One at a time, 12 crystals that contain titanium are calculated with rVV10 in the unnamed code until one has a Young's modulus of 98.88 GPa, within 8.00 GPa.

The volume per atom of every candidate is already known from earlier calculations. The values are these.

| candidate | volume per atom (Å³) |
|---|---|
| Sr2TiSnO6 (P4/mmm) | 13.1 |
| TiNbSe (P4/nmm) | 19.2 |
| TiInP2 (P4/mmm) | 19.2 |
| TiSnPb2O6 (P4mm) | 14.5 |
| Zr2TiTe6 (C2/m) | 30.3 |
| ZrTiSe5S (Pm) | 23.1 |
| TiSn2TeSeS4 (Cm) | 25.2 |
| ZrTiSe2S4 (Pm) | 21.3 |
| TiMo3S8 (P-6m2) | 18.8 |
| Ba2TiSnO6 (P4/mmm) | 13.9 |
| ZrTiSe3S3 (Pm) | 21.9 |
| TiMoTe4 (P-6m2) | 27.5 |

Among crystals that contain titanium, a larger volume per atom has mostly gone with a lower Young's modulus in earlier results. The search uses this as a guide, within crystals that contain titanium. The search starts with Ba2TiSnO6, whose Young's modulus comes out at 239.91 GPa. Too high. The next candidate should have a larger volume per atom, so TiSn2TeSeS4 (25.2 Å³) is tried. It gives 42.01 GPa. On a linear estimate the target needs a volume per atom of about 22.0 Å³. Among the remaining candidates, ZrTiSe3S3 is closest at 21.9 Å³. Its result is 58.58 GPa. Joining the last two points with a straight line gives a volume per atom near 13.9 Å³. TiSnPb2O6, with 14.5 Å³, is nearest among the rest and gives 92.96 GPa. The answer is TiSnPb2O6, at 92.96 GPa. Four runs were needed.